Which of 9 crystals of space group R3m has an effective electron mass of 1.205 mₑ, within 0.040 mₑ? Candidates were calculated one at a time using PBEsol in the unnamed code. From earlier calculations, the minimum direct gap was available for every candidate:

```
candidate   minimum direct gap (eV)
ZnBeS2                         3.20
MgZn4S5                        2.16
KClO3                          5.00
ScAl2B2N5                      2.79
Al4SbAs2P                      0.67
K4CdAsP                        0.84
HfSi4C5                        1.34
ZnCd4Te4Se                     0.39
BaSrHf2O6                      3.66
```

Among crystals of space group R3m, earlier data showed minimum direct gap and effective electron mass mostly rising together: a larger minimum direct gap usually meant a larger effective electron mass. Candidates were picked accordingly.

The initial candidate, K4CdAsP, yielded an effective electron mass of 0.246 mₑ.

Since the value fell short of the target, ZnBeS2 was chosen for its larger minimum direct gap of 3.20 eV. The result was 0.399 mₑ.

To bring the value up, a larger minimum direct gap was needed. KClO3, at 5.00 eV, was calculated and returned 1.194 mₑ.

The result met the target of 1.205 mₑ within the tolerance, so this was the crystal being sought.